# A target minimum optical phonon frequency among crystals of space group I-4m2

Among 15 crystals of space group I-4m2, the search looks for one with a minimum optical phonon frequency of 52.6 cm⁻¹, within 3.0 cm⁻¹. Each candidate is calculated separately with PET-OMat-S in UPET 0.3.1. Earlier calculations provide the bulk modulus for the candidates as follows.

```
candidate   bulk modulus (GPa)
ZrHfO4                     179
In2AgAsSe2                  45
TaMnC                      100
NiPtGe                     158
TiGa2Ag                     92
CaFeCoSb2                   72
TiCu2Ag                    126
NbAl2Ru                    174
Hf4CN2                     218
NbNiRuSi2                  189
In2BSb2As                   54
VSi2BiO8                   156
Sc5Al2InN8                 145
TaAlGa2                    133
FePdB2                     218
```

Earlier results for crystals of space group I-4m2 show that those with a higher bulk modulus mostly have a higher minimum optical phonon frequency. The search uses this to choose the next candidate.

For TaMnC, the first candidate, the result is 131.9 cm⁻¹. Too high. The next candidate, In2AgAsSe2, has a lower bulk modulus of 45 GPa and gives 34.4 cm⁻¹. From the last two results, a linear estimate puts the target at about 55 GPa in bulk modulus. Among those left, In2BSb2As is nearest at 54 GPa, and its result is 43.0 cm⁻¹. The result lies below the target. Next is CaFeCoSb2, whose bulk modulus of 72 GPa is higher, and the calculation gives 80.1 cm⁻¹. Result of the search: no match. Over four runs, the computed values together with the search rule have placed the expected bulk modulus between 54 GPa and 72 GPa, and no untried candidate is in that range. The closest value obtained is 43.0 cm⁻¹ for In2BSb2As.